Which of 8 crystals that contain lanthanum has a Young's modulus of 102.68 GPa, within 5.00 GPa? I calculated the Young's modulus with MACE-MPA-0 in MACE 0.3.16, one candidate at a time.

Here is the volume per atom of each candidate, as found in earlier calculations.

```json
[
  {"candidate": "LaSnB12", "structure": "P4/mmm", "volume per atom (Å³)": 10.4},
  {"candidate": "LaSm", "structure": "R-3m", "volume per atom (Å³)": 35.4},
  {"candidate": "RbLaSeO", "structure": "Pmm2", "volume per atom (Å³)": 33.0},
  {"candidate": "Sr2LaTaAs4", "structure": "C2/m", "volume per atom (Å³)": 26.7},
  {"candidate": "LaFe2As2", "structure": "I4/mmm", "volume per atom (Å³)": 17.4},
  {"candidate": "La2Al4Ag3Pd3", "structure": "Amm2", "volume per atom (Å³)": 19.7},
  {"candidate": "CaLa2SiO6", "structure": "R-3", "volume per atom (Å³)": 12.6},
  {"candidate": "LaTaGe2O8", "structure": "I-4m2", "volume per atom (Å³)": 13.0}
]
```

Among crystals that contain lanthanum, earlier results suggest that a larger volume per atom mostly goes with a lower Young's modulus. That gave me a way to choose. The search opens with RbLaSeO, whose Young's modulus turns out to be 32.24 GPa. The value is too low, so the next candidate has a smaller volume per atom: La2Al4Ag3Pd3, at 19.7 Å³, giving 101.90 GPa. This is the crystal I was looking for, and the search ends after two runs.